### Search among crystals that contain germanium by effective electron mass

Sought is the one among 12 crystals that contain germanium whose effective electron mass equals 0.27 mₑ within 0.01 mₑ. Each candidate is calculated in turn with vdW-DF-C09 using SIESTA 5.4.2. For each candidate, earlier calculations provide the band gap:

```
candidate,band gap (eV)
Ge4Se3S (Pm),0.581
Hf3Ge3N8 (R3),1.067
GeSnN2 (Ima2),0.550
Si2Ge3SnN8 (Pm),1.990
ZrGe2SnO8 (C222),1.631
Zr2GeO6 (C222),4.441
Zr2SiGeO8 (C2/m),1.103
ScGe2SbTe5 (P3m1),0.351
SiGeSn2O8 (C2/m),0.891
Zn2GeO4 (spinel),1.324
Ge2Bi2Te4S (R3m),0.413
ZnAg2GeTe2Se2 (P1),0.405
```

In earlier results for crystals that contain germanium, those with a larger band gap were mostly the ones with a larger effective electron mass. This is used to pick the next candidate.

The search begins with Ge2Bi2Te4S, which gives 0.20 mₑ. The next candidate, Hf3Ge3N8, has a larger band gap (1.067 eV), as the last result was too low. It gives 0.27 mₑ. The target of 0.27 mₑ is met within the tolerance by this crystal, and no further candidates are needed.